**Effect of share of Hf replaced by Nb on the distance to the site's neighbours of HfSi (Pnma)**

Goal: find the share of Hf replaced by Nb at which HfSi (Pnma) has a distance to the site's neighbours of 2.7605 Å, within 0.0020 Å. We use PBE calculations in the unnamed code. The data set covers 0, 6.25, 12.5 and 25 % and no other settings.

Run 1 is at 25 %. The result is 2.7124 Å. The first run used a setting at one end of the range. Its result was too low. Only settings on one side are left. The next run uses 12.5 % and gives 2.7253 Å. The last step helped, but not enough. Next is 0 %. It gives 2.7592 Å. The result is within the tolerance, so no further run is needed.

The runs are listed here in the order they were made.

| share replaced (%) | mean distance to neighbours (Å) |
|---|---|
| 25 | 2.7124 |
| 12.5 | 2.7253 |
| 0 | 2.7592 |